# Tuning the maximum atomic spin moment of Fe2SbPSe6 (single layer) by biaxial strain in its plane

Which biaxial strain in its plane gives Fe2SbPSe6 (single layer) a maximum atomic spin moment of 0.753 μB, within 0.006 μB? This is determined with PBEsol in the unnamed plane-wave code. Runs are possible only at the following settings: 0, +1.5, +3 and +6 %.

A first run at +1.5 % yields 0.781 μB.

The result lies above the target, and a single run gives no direction. The run at 0 % gives 0.750 μB.

With 0.750 μB, the run at 0 % meets the target after two runs.